Find the pressure for which the minimum direct gap of AlF3 (R-3c) is 8.32 eV, to within 0.04 eV. The minimum direct gap comes from PBE calculations in GPAW. The available settings are 0, 2, 4, 6 and 8 GPa. There are no runs at any other setting.

Starting point: 2 GPa, which gives 7.87 eV.

That is too low, and one run does not tell us which way to go. So a second run at 6 GPa: it gives 8.29 eV.

This lies within the tolerance of the target, and the search is done.